## Search for the biaxial strain in its plane that gives Ge2SeS (single layer) a target minimum direct gap

The biaxial strain in its plane is to be found at which Ge2SeS (single layer) has a minimum direct gap of 1.291 eV, within 0.010 eV. Calculations are done with LDA in VASP 6.6.1. Runs can be performed at the following settings only: 0, +1, +2 and +4 %.

First, 0 % is tried, giving 0.998 eV. An extreme setting was used first and produced a result below the target. Only one side of the range is left to search. +1 % gave 1.075 eV. A straight line through the two latest results meets the target at about +3.8 %. The setting +4 % is taken as nearest and gives 1.292 eV. This is close enough to the target. The search was completed in three runs.